Looking for the share of S replaced by Se that puts the mean nearest-neighbour distance of FeCo8S8 (Fm-3m) at 2.208 Å to within 0.005 Å, using PBEsol calculations in GPAW. The available settings are limited to 0, 37.5, 50, 75 and 100 %, and the answer must be sought among these.

First run at 100 %: 2.262 Å. Since the first run already used an extreme setting and its value was too high, the search can only move one way. 75 % is next and gives 2.222 Å. That moved toward the target but fell short, so a run further on at 50 % gives 2.210 Å. Close enough to 2.208 Å, so we're done.